Finding the strain along [010] under uniaxial stress that gives AlIn4As5 (Cm) the wanted density

Here we search for the strain along [010] under uniaxial stress at which the density of AlIn4As5 (Cm) equals 5.216 g/cm³ to within 0.007 g/cm³, using PBEsol in VASP. We can only run the calculation at -3, -1.5, 0, +1.5 and +3 %.

Our first run is at 0 % and gives 5.284 g/cm³.
The value so far is too high. Since stretching a crystal usually lowers its density, the next setting to try is +3 %, which gave 5.220 g/cm³.
That falls within the tolerance, which finishes the search after two runs.